MgO (rock salt): setting the maximum zone-centre vibration frequency by share of Mg replaced by Zn

Our goal here: a maximum zone-centre vibration frequency of 453.46 cm⁻¹ for MgO (rock salt), within 4.00 cm⁻¹, by choosing the right share of Mg replaced by Zn. All runs are done with PBEsol in VASP. You can pick from 0, 25, 50, 75 and 100 %, and no other settings are possible for the runs.

Starting at 25 %, we obtain 516.55 cm⁻¹. Too high so far. To see which way the value moves, we try 0 % and get 540.38 cm⁻¹. Drawing a straight line through the last two results, the target lies near 91 %. The nearest available setting, 100 %, gives 454.51 cm⁻¹. That is close enough to 453.46 cm⁻¹, and the search ends after three runs.